At which pressure does the minimum direct gap of Hf3Si3N8 (Imm2) come to 3.36 eV, within 0.01 eV? This was determined from HSE06@PBE calculations in GPAW. Prior to these calculations, all structures were relaxed with r2SCAN. Only the settings 0, 4, 8 and 16 GPa are accessible in the present set of runs.

A first calculation at 8 GPa results in 3.45 eV. The value exceeds the target, and with a single run the direction is unknown. At 4 GPa, a second calculation gives 3.41 eV. From a straight line through the two most recent points, the target lies at roughly -1.0 GPa. At 0 GPa, the closest setting available, we obtain 3.36 eV. No further settings were tried, as this value falls within the tolerance. The search thus required three runs.